At what biaxial strain in the (001) plane does the density of Pt4Si3Ge (Pm) come to 12.41 g/cm³, within 0.01 g/cm³? Calculations with PBE in Quantum ESPRESSO 7.5 answer this. The available settings are limited to -1, -0.5, 0, +0.5 and +1 %.

Our first try is at 0 %, which gives 12.35 g/cm³. Our current value is too low, and stretching a crystal usually lowers its density. The search therefore moves to -1 %, which gives 12.47 g/cm³. Drawing a straight line through the last two results, we expect the target near -0.50 %. We take the closest available setting, -0.5 %, and get 12.41 g/cm³. The result falls within the tolerance, so the search is finished after three runs.

Here is a summary of all the runs above, kept in the order in which they were carried out.

| strain (%) | density (g/cm³) |
|---|---|
| 0 | 12.35 |
| -1 | 12.47 |
| -0.5 | 12.41 |